**Search over pressure for a wanted minimum direct gap of Cs2Ge2Br3Cl3 (P-4m2)**

Here the pressure is varied until the calculated minimum direct gap of Cs2Ge2Br3Cl3 (P-4m2) lies within 0.02 eV of 0.71 eV. All runs use PBE in GPAW. Runs are possible only at the following settings: 0, 0.5, 1, 1.5 and 2 GPa.

Starting at 0 GPa, the workflow obtains 0.88 eV. With the starting setting at the edge of what is available and its result above the target, the search can only proceed in one direction. It moves to 0.5 GPa, where the calculation returns 0.79 eV. The linear estimate from the last two runs is about 0.94 GPa. Taking the nearest available setting, 1 GPa, the calculation gives 0.71 eV. This meets the target within the allowed tolerance, and the search ends with three runs in total.

The following table gathers the runs from the preceding steps, kept in the order in which they were made.

```json
[
  {"pressure (GPa)": 0, "minimum direct gap (eV)": 0.88},
  {"pressure (GPa)": 0.5, "minimum direct gap (eV)": 0.79},
  {"pressure (GPa)": 1, "minimum direct gap (eV)": 0.71}
]
```